**A search among crystals that contain titanium for a chosen minimum direct gap**

Among 11 crystals that contain titanium, I wanted to find one with a minimum direct gap of 2.7 eV, allowing 0.1 eV. Rather than calculating all of them, I computed the minimum direct gap with PBE in Quantum ESPRESSO 7.5 for one candidate after another. I begin with the formation energy of the candidates, known from earlier calculations and given in the table below.

| candidate | structure | formation energy (eV/atom) |
|---|---|---|
| TiZnBi2O6 | P4mm | -1.761 |
| Zr3Ti2O10 | I4/mmm | -3.084 |
| MgTiN2 | Pnma | -1.308 |
| LaTiTaO6 | P312 | -3.169 |
| SrCaTi2O6 | P4mm | -3.125 |
| Ba3TiO5 | I4/mcm | -2.902 |
| Ti2SnPbO6 | R32 | -2.239 |
| TiSiO4 | I4_1md | -2.738 |
| TiNiGe | half-Heusler | -0.688 |
| TiO2 | P3_221 | -3.016 |
| Zr2TiSiO8 | I-4m2 | -3.145 |

For crystals that contain titanium, previous results indicate that the minimum direct gap is mostly smaller when the formation energy is higher. This tells me which candidate to take next.

I began with Zr3Ti2O10, for which the minimum direct gap comes out as 1.5 eV. As the value is too low, I went on to LaTiTaO6, whose formation energy of -3.169 eV/atom is lower. The calculation gives 3.6 eV. As the value is too high, I went on to SrCaTi2O6, whose formation energy of -3.125 eV/atom is higher. The calculation gives 2.5 eV. Since the value falls short of the target, the next candidate should have a lower formation energy. I chose Zr2TiSiO8 (-3.145 eV/atom) and obtained 3.5 eV. In all, I made four runs in this search. On the evidence of those runs and of the rule by which candidates were chosen, the crystal I was seeking should have a formation energy between -3.145 eV/atom and -3.125 eV/atom, but no candidate left untried lies in that interval. The closest value among my results was 2.5 eV, obtained for SrCaTi2O6.